The question here is which pressure brings the maximum zone-centre phonon frequency without LO shift of InAlN2 (P3m1) to 706 cm⁻¹ within 2 cm⁻¹, and we address it with PBEsol in VASP 6.6.1. Only the settings 0, 1.5, 3, 4.5 and 6 GPa were available for the calculations, and any answer must be drawn from them.

Starting at 6 GPa, the calculation returns 743 cm⁻¹.

With the first run at a limit of the range and its value too high, the search could move in one direction only. It turned next to 3 GPa, and the result was 725 cm⁻¹.

Drawing a straight line through the last two results places the target near −0.2 GPa. The run at 0 GPa, the nearest possible setting, gives 707 cm⁻¹.

This lies within the tolerance, so the search ends here.